Runs with G0W0@PBE in VASP are made on 13 crystals that contain sulfur, one candidate at a time, to find one with a band gap of 1.809 eV to within 0.100 eV. Before these calculations, all structures were relaxed with PBEsol. For guidance, the known mean atomic mass of each candidate:

| candidate | structure | mean atomic mass (u) |
|---|---|---|
| CdHgS2 | P-4m2 | 94.28 |
| Ga2In2SeS3 | Pm | 68.03 |
| MgHgS2 | P3m1 | 72.25 |
| HfTiS4 | Pc | 59.10 |
| CsLiS | P6_3/mmc | 57.30 |
| MgGeSeS | R3m | 51.99 |
| Y2SO2 | P-3m1 | 48.37 |
| MgCdS2 | P3m1 | 50.21 |
| Mg4Te2SeS | P-42m | 57.93 |
| Tl3SbS3 | R3m | 118.73 |
| MgS2 | R-3m | 29.48 |
| LiVCu2S4 | P-42m | 39.15 |
| Zn3BeS4 | P3m1 | 41.67 |

Among crystals that contain sulfur, a higher mean atomic mass has mostly gone with a smaller band gap in earlier results. The search uses this as a guide. A first run on LiVCu2S4 returns a band gap of 2.244 eV. As the result is above the target, the next candidate should have a higher mean atomic mass. Y2SO2, at 48.37 u, comes out at 4.621 eV. The result for Y2SO2 moved away from the target, against the rule of thumb, so mean atomic mass is not all that counts. The search goes on. Since that is too high, CdHgS2 is run next for its higher mean atomic mass (94.28 u). It gives 0.725 eV. The last two results, joined by a straight line, point to a mean atomic mass of about 81.51 u. Running MgHgS2 (72.25 u), the nearest remaining, gives 1.540 eV. Linear estimate from the last two results: a mean atomic mass of about 64.98 u. The closest remaining candidate is Ga2In2SeS3, at 68.03 u, which gives 1.813 eV. That is the one. Five runs in all.